For MgZnO2 (P3m1), the strain along [0001] under uniaxial stress yielding a band gap of 3.439 eV to within 0.004 eV is sought. G0W0@PBE calculations with VASP 6.6.1 are used for this purpose. The crystal structures were not relaxed in these calculations but taken from a prior relaxation with PBE. The accessible settings were limited to -1.6, -0.8, 0, +0.8 and +1.6 %, and no intermediate values were considered.

At 0 %, a value of 3.412 eV is obtained.

This falls short of the target, and with only one run available the direction of change is unknown. A run at -0.8 % gives 3.432 eV.

Proceeding further in the same direction, a calculation at -1.6 % is performed and gives 3.450 eV.

No setting meets the tolerance. The neighbouring settings -1.6 % and -0.8 % give results either side of the target of 3.439 eV, but neither lies close enough. The nearer is -0.8 %, with 3.432 eV, and a straight line between the two results reaches 3.439 eV at about -1.11 %.